We sought which of 11 crystals that contain oxygen has a linear thermal expansion coefficient at 300 K of 4.3 ×10⁻⁶/K, within 0.2 ×10⁻⁶/K, calculating the linear thermal expansion coefficient at 300 K one candidate at a time with PBEsol in VASP.

The bulk modulus of each candidate is known from earlier calculations and is listed in the following table.

```
candidate  structure  bulk modulus (GPa)
GeO2              Cc                24.6
Zn2SO          P-4m2               103.4
CdGeO3           R-3               166.2
Hf3SiO8         Immm               232.7
VAlO4           Cmcm               113.8
La2SeO2        P-3m1               100.9
HfO2          P2_1/c               202.7
Si2SnPbO8       Cmmm               222.6
Li3BrO         Pm-3m                53.2
BAsO4            I-4                51.9
Y2AsPO8        I-4m2               141.3
```

Earlier results for crystals that contain oxygen show that those with a higher bulk modulus mostly have a smaller linear thermal expansion coefficient at 300 K. This guides the choice among the candidates.

1. We began with HfO2, whose linear thermal expansion coefficient at 300 K comes out as 5.4 ×10⁻⁶/K.
2. As the result is too high, Si2SnPbO8 was taken next because of its higher bulk modulus, 222.6 GPa, and it gives 5.1 ×10⁻⁶/K.
3. With the result above the target, we turned to Hf3SiO8, whose bulk modulus of 232.7 GPa is higher, and found 4.3 ×10⁻⁶/K.

This crystal is therefore the one that was looked for, and the search ends after three runs.